# Pressure needed for a given density in HfPbO3 (cubic perovskite)

Which pressure gives HfPbO3 (cubic perovskite) a density of 10.173 g/cm³, within 0.020 g/cm³? Runs with PBE in VASP settle it. The available settings are 0, 2, 4 and 6 GPa, and no others can be run.

First run: 0 GPa, result 10.057 g/cm³.

The value so far is too low. Since pressure raises the density, the next setting is 2 GPa. It gives 10.176 g/cm³. This is within the tolerance of the target, so the search ends.